## Matching a target ionisation energy within films with (010) faces that contain nitrogen

The task is to find, among 12 films with (010) faces that contain nitrogen, one with an ionisation energy of 5.07 eV to within 0.08 eV. I run LDA in CP2K for one candidate after another. The crystal structures used here had been relaxed beforehand with r2SCAN.

From earlier calculations I already have the band gap for every candidate:

```
candidate       crystal structure    film  band gap (eV)
Al2GaInN4(010)                 Cm   8.1 Å           1.49
KCSN(010)                    Pbcm  16.4 Å           4.07
Sc5GaN6(010)                 C2/m   9.4 Å           0.87
Sc3AlN4(010)                 C2/m   7.7 Å           0.55
Ti2N2O(010)                    Cc   5.1 Å           1.61
Sc4InN5(010)                 Immm   4.5 Å           0.95
Al2AsN(010)                    Cm   5.4 Å           1.12
AlB2N3(010)                    Cc  12.1 Å           2.44
AlGa3PN3(010)                  Cm   8.3 Å           1.19
MgCd2C3N6(010)               C2/m   5.2 Å           2.08
AlGa3P2N2(010)                 Cm   5.3 Å           0.84
Ga3AlN4(010)                   Cm   4.7 Å           1.38
```

For films with (010) faces that contain nitrogen, earlier results link a larger band gap to a higher ionisation energy in most cases. I pick candidates with this in mind.

For Al2AsN(010), the first candidate, the ionisation energy comes out as 4.88 eV. Since this falls short, the next candidate should have a larger band gap. I choose Al2GaInN4(010), at 1.49 eV, and get 5.76 eV. From the last two results, a linear estimate puts the target at a band gap of about 1.20 eV. Among the remaining crystals, AlGa3PN3(010) is closest with 1.19 eV. It gives 5.30 eV. I did not find a suitable crystal. Based on the results and the guiding rule, the target of 5.07 eV calls for a band gap between 1.12 eV and 1.19 eV, and the candidates not yet computed all lie outside that range. Over three runs, the closest result was for Al2AsN(010), with 4.88 eV.